Given 12 crystals that contain molybdenum, we look for one whose density equals 8.33 g/cm³ within 0.30 g/cm³, calculating candidates one by one with LDA in GPAW 26.7.0.

The candidates and their known mean atomic masses:

| candidate | mean atomic mass (u) |
|---|---|
| Ti2NiMo (Heusler) | 62.59 |
| Nb2WMo (P2/m) | 116.40 |
| RuMo (WC type) | 98.51 |
| CuMo (WC type) | 79.75 |
| W3MoS8 (P-6m2) | 75.33 |
| TaMo2 (I4/mmm) | 124.28 |
| VMoGe4 (Cmme) | 72.90 |
| ZrTiMo2Si4 (Pmm2) | 55.42 |
| TaAgIrMo (Pmm2) | 144.25 |
| PtRh2Mo (Pmm2) | 124.21 |
| MoSiGe (I4mm) | 65.55 |
| MoAs (I4_1md) | 85.44 |

For crystals that contain molybdenum, earlier results indicate that the density is mostly higher where the mean atomic mass is higher. The choice of candidates follows this trend.

1. Start with MoAs. The result is 9.10 g/cm³.
2. This result is too high. A crystal with a lower mean atomic mass is tried next. That is CuMo, with a mean atomic mass of 79.75 u. It gives 9.98 g/cm³.
3. This departs from the rule of thumb, since the result for CuMo moved away from the target. The mean atomic mass is not all that counts. The search continues. Being too high, the result led to the choice of MoSiGe, a crystal with a lower mean atomic mass of 65.55 u, which yielded 7.89 g/cm³.
4. A straight line through the last two results puts the target at a mean atomic mass of about 68.54 u. Of the remaining candidates, VMoGe4 comes nearest (72.90 u). It gives 8.50 g/cm³.

The search therefore ends with this crystal.